A density of 10.242 g/cm³, within 0.020 g/cm³, is targeted for Ni4Ag5Sn3 (P3m1) by varying the pressure. All runs were made in VASP with PBEsol. The available settings are limited to 0, 1.5, 3, 4.5 and 6 GPa.

A first calculation was made at 6 GPa, giving 10.456 g/cm³.

The value so far is too high. Since pressure raises the density, the next run uses 3 GPa, which gives 10.252 g/cm³. The result is close enough to the target of 10.242 g/cm³, and two runs were needed in total.